A crystal with a shear modulus of 20.5 GPa, to within 0.8 GPa, is to be found among 9 crystals of four elements. Each candidate is calculated in turn with PET-MAD-S 1.6 in UPET 0.3.1.

Listed below, for each candidate, is the volume per atom as obtained in earlier calculations.

```
candidate	volume per atom (Å³)
ZrTi3Si4Ge4 (C2)	15.556
Ga3In2As4N (R3m)	22.292
SrHfBiSb (R3m)	31.007
AlGaIn2Sb4 (P3m1)	32.057
MgCd5Se3S3 (P3m1)	26.575
CuAgHgI4 (P222)	35.853
TaSi3Ge3C (Cm)	18.873
Sr2Li2AsP (Pmm2)	23.314
MgIn4HgS8 (F-43m)	22.902
```

For crystals of four elements, earlier results indicate that the shear modulus mostly falls as the volume per atom rises. Candidates were therefore chosen on this basis. First, Ga3In2As4N is calculated, giving a shear modulus of 37.0 GPa. With the result too high, MgCd5Se3S3 is taken next, as its volume per atom of 26.575 Å³ is larger. It gives 15.9 GPa. The straight line through the two latest results indicates a volume per atom of about 25.641 Å³. Among those left, Sr2Li2AsP, at 23.314 Å³, is nearest. It yields 27.1 GPa. The search is concluded without a match. From the results obtained and the rule used to guide the search, the wanted crystal is expected to have a volume per atom between 23.314 Å³ and 26.575 Å³, but none of the untried candidates falls within this interval. The closest value found was that of MgCd5Se3S3, 15.9 GPa.